The aim is a mean nearest-neighbour distance of 2.4716 Å for TaS2 (R3m), within 0.0004 Å, by changing the pressure. Each setting was calculated with rev-vdW-DF2, using VASP. Keep in mind that we can only run the calculations at 0, 0.5, 1 and 2 GPa, so the answer has to be one of those settings.

A first run at 0.5 GPa gives 2.4736 Å. The current result is too high, and pressure usually brings the atoms closer together. Putting those two together, the next setting to try was 2 GPa. It gave 2.4674 Å.

If the value changed linearly, the target would be reached near 0.98 GPa. So the next run is at 1 GPa, the nearest setting available, giving 2.4715 Å. This result is within the tolerance, which ends the search.